The aim is to find the biaxial strain in the (010) plane at which the density of CuC2S2N2 (P-1) reaches 2.47 g/cm³, within 0.01 g/cm³. Calculations with PBE+D3(BJ) in VASP answer this. Runs could be carried out at -1, 0, +1 and +2 % and at no other setting.

A first calculation is made at +1 %. It yields 2.51 g/cm³. The last result was too high. The correction follows from the fact that stretching a crystal usually lowers its density. The next run was made at +2 %. This gave 2.47 g/cm³. This value is within the tolerance. The search ends after two runs.